Using PBEsol in the unnamed plane-wave code, we look for the strain along [110] under uniaxial stress at which the minimum optical phonon frequency of BeO (P4_2/mnm) comes to 184.2 cm⁻¹, with a tolerance of 0.4 cm⁻¹. The calculations are possible at -2, -1, 0, +1 and +2 % and at no other setting.

At -1 %, our first run yields 178.0 cm⁻¹.

The value lies below the target. Since a single run does not tell us the direction, we try 0 % next and obtain 180.3 cm⁻¹.

From a linear estimate based on the last two runs, we expect the target near +1.7 %. We run at +2 %, the closest available setting, and obtain 184.2 cm⁻¹.

The result falls within the tolerance, so no further run is needed.